This search runs through 8 crystals that contain magnesium one by one. It stops at a band gap of 0.68 eV, within 0.10 eV. All calculations use r2SCAN in the unnamed code.

The formation energy of every candidate is known from earlier calculations. It is listed below.

\begin{tabular}{lr}
\hline
candidate & formation energy (eV/atom) \\
\hline
Mg4CdHg5Te10 (C2) & -0.5697 \\
Mg6Zn2BN (P4/mmm) & -0.0341 \\
Mg2SiGeN4 (I-4) & -1.0189 \\
LaMg2TaO6 (C2/m) & -3.0876 \\
MgGeSb2 (I-42d) & -0.1373 \\
Mg2ZrTiO6 (P4/mmm) & -2.7136 \\
MgGeN2 (P3m1) & -0.5034 \\
Mg2ZnCd2HgTe6 (C2) & -0.6611 \\
\hline
\end{tabular}

For crystals that contain magnesium, formation energy and band gap tend to move in opposite directions. Earlier results show a higher formation energy mostly paired with a smaller band gap. This steers the choice.

1. First up: LaMg2TaO6, with a calculated band gap of 3.69 eV.
2. The result exceeds the target. So the search moves to a higher formation energy, picking Mg2ZnCd2HgTe6 (-0.6611 eV/atom). The result is 1.36 eV.
3. The result is too high. Next is MgGeSb2, with a higher formation energy (-0.1373 eV/atom). It gives 0.69 eV.

This crystal meets the target of 0.68 eV. The search stops.